At which biaxial strain in the (110) plane does GaAs (zinc blende) reach a band gap of 0.459 eV, within 0.010 eV? This is answered with PBEsol calculations in VASP. Only the settings -2, -1, 0 and +1 % are available for calculation.

At 0 %, the first run yields 0.428 eV. The value is too low. The direction is not yet known, so a further run is made at +1 %. It yields 0.243 eV.

The direction was wrong. The run at -2 % on the other side gives 0.513 eV. A linear estimate from the last two runs places the target near -1.4 %. The run at -1 %, the nearest available setting, gives 0.481 eV. The results for -1 % and 0 % lie on either side of the target of 0.459 eV. These two settings are neighbours in the available set. Both results miss the tolerance. The nearer one belongs to -1 % and equals 0.481 eV. The target would be reached at about -0.6 % on a straight line between them.